# Choosing the biaxial strain in its plane for a target effective hole mass in Ge3SnSe4 (single layer)

For Ge3SnSe4 (single layer), we search for the biaxial strain in its plane that gives an effective hole mass of 0.29 mₑ, with a tolerance of 0.01 mₑ. The calculations use PBE+SOC in GPAW 26.7.0. Structure relaxation was done beforehand, using PBE. The settings we are able to run are -1.6, -0.8, 0, +0.8 and +1.6 %, and no others.

Our starting point is 0 %, with a result of 0.21 mₑ. That is too low. One run does not tell us which way to go, so we make a second run at +1.6 %, which gives 0.29 mₑ. The run at +1.6 % gives 0.29 mₑ, which is within tolerance. The search took two runs.